At which biaxial strain in the (11-20) plane does the density of BP (wurtzite) hit 2.855 g/cm³, within 0.006 g/cm³? We find out by running WC calculations in SIESTA. We can run the calculations at 0, +0.75, +1.5 and +2.25 % and at no other settings.

The first run, at 0 %, gives 2.929 g/cm³.

So far the result is too high. We know that stretching a crystal usually lowers its density, so that points to +1.5 % as the next setting. It gives 2.852 g/cm³. That result is within the tolerance, which wraps up the search after two runs.